**Dependence of the lattice parameter c of ZrTiN2O (Cm) on pressure**

Calculations with PBEsol in VASP serve to find the pressure that brings the lattice parameter c of ZrTiN2O (Cm) to 7.8714 Å, to within 0.0090 Å. Calculations are available only at 0, 5, 10 and 20 GPa, so the answer must be chosen from these settings.

The first run, at 0 GPa, gives 7.9794 Å.

The value so far is too high. Since pressure usually shortens the lattice parameters, the next run uses 5 GPa, which gives 7.9253 Å.

A straight line through the last two runs reaches the target near 10.0 GPa. The nearest available setting, 10 GPa, gives 7.8763 Å.

This meets the target of 7.8714 Å within the tolerance, and no further runs are needed.

The following table summarizes every run in the sequence in which it was carried out.

```
pressure (GPa)   c (Å)
0               7.9794
5               7.9253
10              7.8763
```